A crystal of specified formation energy from crystals that contain gallium

Among 10 crystals that contain gallium, one with a formation energy of -2.45 eV/atom, within 0.06 eV/atom, is sought. Candidates are calculated one at a time with PBE in Quantum ESPRESSO 7.5.

The table lists the mean nearest-neighbour distance of each candidate, as obtained in earlier calculations.

| candidate | mean nearest-neighbour distance (Å) |
|---|---|
| GaSb3Te5Se (Pm) | 2.88 |
| ScAlGa2N4 (P-4m2) | 1.97 |
| YGa4N5 (Immm) | 2.12 |
| ScAlGa2O6 (R3) | 1.94 |
| Ga5InSb3As3 (Cm) | 2.57 |
| GaIn3N4 (P6_3mc) | 2.05 |
| GaInAs2 (P-4m2) | 2.55 |
| GaInO3 (R-3) | 2.01 |
| HfGaNi2As (I4mm) | 2.45 |
| ZnGaAgAs2 (P2/m) | 2.69 |

Among crystals that contain gallium, those with a larger mean nearest-neighbour distance have mostly had a higher formation energy in earlier results, and the choice of candidates follows this.

Starting with ZnGaAgAs2 gives 0.11 eV/atom.

Too high. Next is ScAlGa2O6, whose mean nearest-neighbour distance is smaller at 1.94 Å, giving -2.47 eV/atom.

ScAlGa2O6 gives -2.47 eV/atom, which meets the target of -2.45 eV/atom, after two runs.